For BN (wurtzite), the share of B replaced by Al is varied until the volume per atom comes within 0.2 Å³ of 10.4 Å³, with each setting calculated in VASP at the LDA level. No setting other than 0, 16.7, 66.7, 83.3 and 100 % can be used in a run.

A first calculation at 16.7 % yields 6.4 Å³. Because a single run gives no indication of how the setting should be changed to raise the value, a second run is performed at 0 %. The result is 5.8 Å³. The value moved away from the target. The setting is therefore changed in the opposite direction, to 66.7 %, where 8.6 Å³ is obtained. The value moved toward the target without reaching it. The setting is therefore advanced further, to 83.3 %, where 9.4 Å³ is obtained. Since the last change brought the value closer but not yet to the target, a run at 100 %, beyond the previous setting, is carried out and yields 10.3 Å³. With this result inside the tolerance, the search is complete after five runs.

All runs described above are listed in the table below in the order in which they were carried out.

```
share replaced (%)  volume per atom (Å³)
16.7                                 6.4
0                                    5.8
66.7                                 8.6
83.3                                 9.4
100                                 10.3
```